The in-plane stress of WMoSe2S2 (P3m1) depends on the biaxial strain in the (0001) plane. Using PBE+D3(BJ) in the unnamed code, we search for the setting that brings it to 2.163 GPa, within 0.500 GPa. Only the settings -2, -1, +1 and +2 % can be used in the calculations.

We begin at +2 % and obtain 4.790 GPa. The value obtained so far is too high. Since more stretching needs more tensile stress, the next run uses +1 %, which gives 2.484 GPa. The target of 2.163 GPa is reached at +1 %, with 2.484 GPa, after two runs in total.